I want to find which of 8 films with (110) faces that contain arsenic has an electron affinity of 4.569 eV, within 0.040 eV. I calculate the electron affinity one candidate at a time with PBE in CP2K 2026.2. Below is the mean nearest-neighbour distance of each candidate, taken from earlier calculations.

| candidate | crystal structure | film | mean nearest-neighbour distance (Å) |
|---|---|---|---|
| InAs(110) | zinc blende | 10.9 Å | 2.67 |
| BAs(110) | zinc blende | 16.9 Å | 2.07 |
| Cd2As2O7(110) | C2/m | 16.7 Å | 1.82 |
| In2AsN(110) | – | 9 Å, N at the surface | 2.32 |
| Ge6As2N4O3(110) | – | 9 Å, As at the surface | 1.88 |
| AlAs(110) | zinc blende | 6.1 Å | 2.47 |
| In2SbAs(110) | – | 9 Å, As at the surface | 2.75 |
| In2AsP(110) | – | 8 Å, As at the surface | 2.57 |

I rely on a trend seen in earlier results for films with (110) faces that contain arsenic: those with a larger mean nearest-neighbour distance mostly have a smaller electron affinity.

The first candidate is Ge6As2N4O3(110), and its electron affinity comes out as 4.907 eV. To bring the value down I go to a larger mean nearest-neighbour distance: BAs(110) at 2.07 Å gives 4.547 eV. This is the crystal I was looking for.